# Biaxial strain in the (0001) plane and the minimum direct gap of ScZnInO4 (R3m)

For ScZnInO4 (R3m), which biaxial strain in the (0001) plane gives a minimum direct gap of 1.893 eV, within 0.004 eV? Each run is a PBE calculation in Quantum ESPRESSO. Structures: relaxed first with PBEsol, a separate method. The set of possible settings is fixed. It consists of 0, +0.5, +1 and +1.5 %.

First run: +0.5 %, giving 1.929 eV. A second run is needed to find the direction, since the value is too high. At +1 % it gives 1.892 eV.

The target was 1.893 eV. This result is within the tolerance, so the search ends. Exactly 1.893 eV lies at roughly +0.986 %, by interpolation between the runs.